## Search over biaxial strain in the (001) plane for a prescribed density in Ni3Te2 (P2_1/m)

The aim is to find the biaxial strain in the (001) plane at which the density of Ni3Te2 (P2_1/m) equals 8.21 g/cm³ to within 0.01 g/cm³. Calculations were performed with PET-MAD-S 1.6 in UPET 0.3.1. The computed settings are restricted to -0.5, 0, +0.5 and +1 %.

The initial calculation at 0 % yields 8.31 g/cm³. Because stretching a crystal usually lowers its density and the present value is too high, setting +0.5 % was taken next. It gave 8.26 g/cm³.

The last two results, connected by a straight line, meet the target at about +1.00 %. At +1 %, the closest available setting, the result is 8.21 g/cm³. The deviation from the target of 8.21 g/cm³ is within the tolerance, and the search ends after three runs.